# SrTe (rock salt): the biaxial strain in the (111) plane required for a prescribed birefringence

For SrTe (rock salt), we searched for the biaxial strain in the (111) plane yielding a birefringence of 0.021 within 0.001, with each run calculated at the PBE+D3 level in VASP. Structural relaxation preceded these calculations and was done with PBEsol. Runs can be carried out only at -3.6, -2.4, -1.2 and 0 %, with no intermediate settings.

Starting at 0 %, we obtain 0.000.

With the first run placed at one end of the range of settings and its result too low, all remaining candidates lie on a single side. Among them, −2.4 % comes next, and it gives 0.014.

According to a linear estimate from the last two runs, the target is reached at about −3.6 %. At −3.6 %, the closest available setting, we find 0.021.

Since this is within the tolerance, the search is complete after three runs.